### Finding a crystal with a chosen Young's modulus among crystals of space group C2/m

Which of 12 crystals of space group C2/m has a Young's modulus of 141.12 GPa, within 10.00 GPa? The Young's modulus is calculated with PET-OMAD-S in UPET, one candidate at a time.

For each candidate, the volume per atom is available from earlier calculations, as listed here.

| candidate | volume per atom (Å³) |
|---|---|
| ZrNbN2 | 11.047 |
| Na2LiCo3O6 | 8.885 |
| Lu2Si2O7 | 12.722 |
| NbWSi4 | 13.890 |
| Pd2Pt3 | 14.772 |
| Hf3Ti2TaN6 | 10.584 |
| YScAl2N4 | 10.544 |
| SrCa5 | 42.207 |
| Y3Sc4N7 | 12.495 |
| Y2Sc2AlN5 | 11.958 |
| ZrTiC2 | 11.356 |
| Ag2Mo3 | 15.652 |

Among crystals of space group C2/m, a larger volume per atom mostly goes with a lower Young's modulus, according to earlier results. This helps us choose the next candidate.

Our first choice is SrCa5, which gives 20.70 GPa. The result is below the target. The next candidate should have a smaller volume per atom, so we take Pd2Pt3 (14.772 Å³) and obtain 142.79 GPa. We have found the crystal we were looking for, which ends the search.